The task is to find the pressure at which ZrTi6PtSi8 (Pm) has a lattice parameter a of 4.9447 Å, within 0.0030 Å. For this, calculations are made with PBEsol in VASP. It should be kept in mind that runs are possible at 0, 2.5, 5 and 7.5 GPa and at no other settings.

A value of 5.0079 Å is found in the first run, which is made at 0 GPa. A value that is too high has been obtained. As pressure usually shortens the lattice parameters, the next run is made at 2.5 GPa. This run yields 4.9850 Å.

The next setting is found with a straight line through the last two runs, which meets the target at about 6.9 GPa. At 7.5 GPa, the nearest setting available, a value of 4.9460 Å is obtained. The target is therefore met within the tolerance, and the search ends here after three runs.